We look for the biaxial strain in the (0001) plane that brings the density of MoTeSe (R3m) to 7.1 g/cm³, with a tolerance of 0.1 g/cm³. Each run uses optB86b-vdW in VASP 6.6.1. You can run the calculation only at -2.4, -1.2, 0, +1.2 and +2.4 %.

At 0 %, the first calculation yields 7.4 g/cm³.

The current value is too high. From physics we know that stretching a crystal usually lowers its density, so +1.2 % is the sensible next choice. It yields 7.3 g/cm³.

A straight line through the last two runs reaches the target at about +3.6 %. The nearest available setting is +2.4 %, which gives 7.1 g/cm³.

With this result the search is complete.